Calculations with PET-OMAD-S in UPET 0.3.1 determine which biaxial strain in the (010) plane brings the density of ZrCu (Cm) to 7.683 g/cm³, within 0.010 g/cm³. The available settings are restricted to -2, -1, 0, +1 and +2 %.

The search starts at 0 %, which gives 7.620 g/cm³.

-1 % is chosen next because the value so far is too low and stretching a crystal usually lowers its density. It gives 7.684 g/cm³.

That lies within the tolerance, so no further run is needed. Total: two runs.